For Zr2Nb3CN4 (Immm), the mean nearest-neighbour distance depends on the biaxial strain in the (001) plane. Using MACE-MPA-0 in MACE 0.3.16, we search for the biaxial strain in the (001) plane that gives 2.1891 Å, within 0.0020 Å. Consider only -3, -2, -1 and 0 %, since runs at any other setting are not possible here.

At 0 %, the calculation yields 2.2381 Å. The current result is too high. It is known that stretching a crystal usually moves its atoms apart. The search therefore moves to -1 %, which gives 2.2239 Å. Drawing a straight line through the last two results puts the target near -3.5 %. The closest setting available is -3 %. It gives 2.1890 Å. This meets the target of 2.1891 Å within the tolerance. The search ends after three runs.